### Searching crystals with the cubic Laves structure for a given phonon-limited resistivity at 300 K

Here the task is to find, among 12 crystals with the cubic Laves structure, a crystal whose phonon-limited resistivity at 300 K is 14.92 μΩ cm, with a tolerance of 0.90 μΩ cm. Each candidate is calculated separately with r2SCAN, running the unnamed code. The table below lists the Drude plasma energy of every candidate, taken from earlier calculations.

```
candidate,Drude plasma energy (eV)
LuAl2,4.3
LiPt2,5.7
NaAu2,5.8
TaNb2,4.3
InCu2,6.5
YRh2,3.7
TaBe2,3.5
ZrW2,4.6
Cu2Ag,7.0
YAl2,3.7
ZrMo2,5.1
NaAg2,6.1
```

Earlier results for crystals with the cubic Laves structure show that those with a higher Drude plasma energy mostly have a lower phonon-limited resistivity at 300 K. I use this to guide my choice.

I start with Cu2Ag, whose phonon-limited resistivity at 300 K comes out at 4.24 μΩ cm. The value falls short, so I look for a lower Drude plasma energy and pick LiPt2, at 5.7 eV. Its result is 15.21 μΩ cm. That is within the tolerance, so this is the crystal I was looking for.